The question is which pressure brings the lattice parameter a of Rb2BrF (P4/mbm) to 7.51 Å, within 0.04 Å. Calculations with PBE in the unnamed code answer it. The set of possible settings is limited to 0, 2, 4 and 8 GPa.

At 0 GPa, the first result is 8.11 Å. The value so far is too high. It is known that pressure usually shortens the lattice parameters. This points to 4 GPa. The run there gave 7.53 Å. The result lies within the tolerance. No further runs are needed.